Task: find which of 9 films that contain tellurium has an ionisation energy of 4.60 eV, within 0.03 eV. The ionisation energy is calculated for one candidate at a time with PBEsol in SIESTA 5.4.2. The band gap of every candidate is known from earlier calculations and is listed below.

```
candidate	crystal structure	film	band gap (eV)
ZnTe(110)	zinc blende	15.0 Å	1.8
Ge3SnTe4(010)	Cm	10.6 Å	0.4
MgZnTe2(110)	–	11 Å, Te at the surface	2.3
Zn3Te2Se(100)	Imm2	8.4 Å	2.2
CdTe(10-10)	wurtzite	4.0 Å	2.0
Mg2Cd3Te5(11-20)	R3m	9.2 Å	2.0
Ge5Te3S2(010)	Cm	8.0 Å	0.7
MgCdTe2(11-20)	R3m	7.0 Å	2.0
Cd2TeSe(100)	P4/nmm	4.2 Å	0.7
```

For films that contain tellurium, the ionisation energy is mostly higher where the band gap is larger, according to earlier results. The next candidate is chosen on this basis.

1. The first candidate is Zn3Te2Se(100), with an ionisation energy of 5.36 eV.
2. Too high. A candidate with a smaller band gap is next, Ge5Te3S2(010) (0.7 eV), which gives 4.75 eV.
3. Since the value is too high, the next candidate is Ge3SnTe4(010), whose band gap is smaller (0.4 eV). Result: 4.61 eV.

With this crystal the target 4.60 eV is met, and the search ends after three runs.